Which of the crystals that contain palladium has the bulk modulus we need

Among 11 crystals that contain palladium, the aim was to find one whose bulk modulus is 195.2 GPa, give or take 3.0 GPa. Each candidate was calculated in turn with MACE-MPA-0, using MACE. Earlier calculations already give us the volume per atom for every candidate, listed here:

```
candidate      structure  volume per atom (Å³)
MnFe4Co6Ni4Pd       Fmmm                11.655
Ti2CoPdSi4            Pm                14.586
Co5PdSi5Ge          Pmm2                11.912
SrPd3Pt2            Cmmm                19.148
AlPd2Si2           P-3m1                15.639
NiPd2PtSi4          P4mm                13.672
HgPd2Pt             C2/m                16.704
Sc2InPd            F-43m                19.543
Co2PdIrSi8          P2/m                14.340
Co6NiPd             Pmm2                11.543
Ta3CoPd2Ge3         Amm2                15.305
```

Past results for crystals that contain palladium show the volume per atom and bulk modulus moving in opposite directions for the most part, with a larger volume per atom generally meaning a lower bulk modulus. That shaped the order of the search.

1. The search began with NiPd2PtSi4, giving 168.1 GPa.
2. With the result too low, I turned to Co6NiPd, which has a smaller volume per atom (11.543 Å³), and obtained 194.1 GPa.

So this is the crystal in question, and the search ended after two runs.